For SiC (zinc blende), the share of Si replaced by Sn that gives a heat capacity at 300 K of 16.57 J/(K·mol of atoms) within 0.20 J/(K·mol of atoms) is determined with PET-OMAD-S, using UPET. Runs are possible only at the following settings: 0, 25, 50, 75 and 100 %.

The initial calculation is performed at 0 % and yields 13.73 J/(K·mol of atoms). 50 % was chosen next and gave 16.52 J/(K·mol of atoms). It was selected because the first run, made at an extreme setting, gave a value that was too low, which leaves only the settings on one side. The tolerance is met, and the search is concluded after two runs.